The target is a minimum direct gap of 1.44 eV, within 0.10 eV, among 14 crystals of space group I4/mmm that contain oxygen. We evaluate the candidates singly with r2SCAN in VASP.

The table below lists the volume per atom of every candidate from earlier calculations.

| candidate | volume per atom (Å³) |
|---|---|
| Ca2SiO4 | 10.633 |
| Ba2SrHf4PbO12 | 14.169 |
| La2MgO4 | 13.521 |
| Sc2SeO2 | 14.850 |
| RbAgO | 24.404 |
| Mg4ZnO5 | 9.350 |
| InO | 18.302 |
| GeO2 | 21.292 |
| KAgO | 21.999 |
| Ba2PbO4 | 18.076 |
| Sc2SO2 | 14.107 |
| BaSr2Hf4PbO12 | 14.019 |
| ZrPb2O4 | 15.750 |
| Mg4Bi2O | 20.162 |

Among crystals of space group I4/mmm that contain oxygen, a larger volume per atom mostly goes with a smaller minimum direct gap, according to earlier results. The search uses this to pick the next candidate.

We begin with La2MgO4, which gives 3.00 eV.

Too high. The next candidate, InO, has a larger volume per atom (18.302 Å³) and yields 1.05 eV.

From a linear estimate, the target lies at a volume per atom of about 17.346 Å³. Among the candidates left, Ba2PbO4 is closest with 18.076 Å³, giving 1.99 eV.

The search rule, applied to the results so far, puts the volume per atom of the wanted crystal between 18.076 Å³ and 18.302 Å³. No remaining candidate has a volume per atom in that window, so the screening stops here. The nearest value comes from InO, with 1.05 eV.